Worked example: choosing among crystals of space group R3m by band gap

The task is to pick from 9 crystals of space group R3m the one whose band gap comes within 0.10 eV of 0.47 eV. Calculations with WC in GPAW are run for one candidate at a time. We start from structures that had already been relaxed with PBE. We begin with the mean atomic mass, already known for each candidate and collected in the table.

```json
[
  {"candidate": "SnPbBiSb", "mean atomic mass (u)": 164.16},
  {"candidate": "CdSiN2", "mean atomic mass (u)": 42.13},
  {"candidate": "GaAlN2", "mean atomic mass (u)": 31.18},
  {"candidate": "GaInBiAs", "mean atomic mass (u)": 117.11},
  {"candidate": "Ga3PO7", "mean atomic mass (u)": 32.01},
  {"candidate": "ZnCdTe2", "mean atomic mass (u)": 108.25},
  {"candidate": "Cd2SeS", "mean atomic mass (u)": 83.96},
  {"candidate": "AlInP2", "mean atomic mass (u)": 50.94},
  {"candidate": "AlInBiSb", "mean atomic mass (u)": 118.14}
]
```

For crystals of space group R3m, earlier results indicate that mean atomic mass and band gap mostly run against each other. A higher mean atomic mass tends to mean a smaller value of band gap, and we let this steer the search.

Beginning with Ga3PO7, we find 3.00 eV.

The value lies above the target, so the next candidate should have a higher mean atomic mass. We take AlInBiSb, with 118.14 u, and obtain 0.00 eV.

A straight line through the last two results puts the target at a mean atomic mass of about 104.65 u. Of the candidates left, ZnCdTe2 comes nearest with 108.25 u, and it gives 0.51 eV.

We have therefore found the crystal we were looking for, after three runs in total.